A target effective electron mass among crystals that contain hafnium

This search asks which of 10 crystals that contain hafnium reaches an effective electron mass of 0.468 mₑ, within 0.020 mₑ. We use PBEsol in VASP 6.6.1 and calculate one candidate at a time.

We begin with what earlier calculations tell us: the minimum direct gap of every candidate, shown in the table below.

| candidate | structure | minimum direct gap (eV) |
|---|---|---|
| ZrHf3O8 | P-42m | 4.447 |
| Sr3HfGeO7 | I4mm | 3.152 |
| Zr2HfSiO8 | Pmm2 | 1.761 |
| BaSrHfTiO6 | Pmmm | 2.464 |
| Ba3Hf2PbO9 | P4/mmm | 1.352 |
| MgHf2O5 | Cmcm | 4.841 |
| KHf2BiO6 | I-42m | 2.444 |
| ZrHf2GeO8 | C222 | 3.957 |
| LiScHf2O6 | Pmm2 | 3.492 |
| BaHfCl2O2 | P4mm | 1.996 |

Our choice was guided by earlier results for crystals that contain hafnium, which show that those with a larger minimum direct gap mostly also have a larger effective electron mass.

We begin the search with LiScHf2O6 and obtain an effective electron mass of 0.735 mₑ.

That is too high. The next candidate should have a smaller minimum direct gap, so we choose KHf2BiO6, with 2.444 eV, and obtain 0.448 mₑ.

So this is the crystal that was sought, and the search ends at this point.